I look for a transverse speed of sound of 2.790 km/s, within 0.030 km/s, among 9 crystals that contain phosphorus. The calculations are done with PBEsol in the unnamed plane-wave code, one crystal at a time.

Here is the mean nearest-neighbour distance of each candidate, as found in earlier calculations.

```
candidate,mean nearest-neighbour distance (Å)
GaInAsP (Pmm2),2.4725
In6As5P (P3m1),2.6122
Al2Ga3InP6 (C2),2.3733
CdP4 (P2_1/c),2.2702
ZnP4 (P2_1/c),2.2357
WP2 (P-6m2),2.2541
Al4SbAsP2 (Pmm2),2.4328
Ca3Ag3SbP2 (P-62m),2.7852
MgZnSiGeP4 (I-4),2.3127
```

I rely on a pattern seen earlier for crystals that contain phosphorus: those with a larger mean nearest-neighbour distance mostly show a lower transverse speed of sound. I start with Al2Ga3InP6, whose transverse speed of sound comes out at 3.524 km/s. Since the value lies above the target, I choose a crystal with a larger mean nearest-neighbour distance. This is In6As5P (2.6122 Å), which gives 2.204 km/s. A linear estimate from the last two runs gives a mean nearest-neighbour distance of about 2.5061 Å. The closest candidate still available is GaInAsP, at 2.4725 Å, and it comes out at 2.690 km/s. From a linear estimate based on the last two results, the target should lie near a mean nearest-neighbour distance of 2.4438 Å. The closest remaining candidate is Al4SbAsP2 (2.4328 Å). It gives 3.434 km/s. I was aiming for 2.790 km/s. By the guiding rule and what I have computed, the mean nearest-neighbour distance of the crystal I am after should lie between 2.4328 Å and 2.4725 Å. None of the remaining candidates sits in that interval, so I end the search. The closest was GaInAsP, at 2.690 km/s.